The search looks among 13 crystals that contain tin for one with a band gap of 2.62 eV, within 0.10 eV. Candidates are calculated one by one with PBE in GPAW. All calculations use crystal structures relaxed previously with PBEsol.

Below, each candidate is listed with its known mean atomic mass.

```
candidate,structure,mean atomic mass (u)
CdSnN2,R3m,64.78
Si3SnO8,Immm,27.58
CsSn,Cmcm,125.81
Li4SnO4,P-1,23.39
Cu2Ag3PdSn2,R3m,99.32
LiAlSn2O6,R3,36.73
Sn4TeS7,R3m,68.91
Si2Ge3Sn,P3m1,65.46
CuAuPdSn,Pmm2,121.41
Hf2SiSnO8,I-4m2,52.65
ZnAg2SnS4,I-42m,66.01
Cd2GeSnO6,R3,51.22
Sr2SnPbO6,P4/mmm,59.71
```

The choice among crystals that contain tin is guided by earlier results. Within crystals that contain tin, a higher mean atomic mass mostly comes with a smaller band gap.

1. For Cd2GeSnO6, the first candidate, the band gap comes out as 0.91 eV.
2. The target lies above this value, so Li4SnO4, at a lower mean atomic mass of 23.39 u, is calculated next: 2.65 eV.

This is the crystal that was looked for, and the search ends.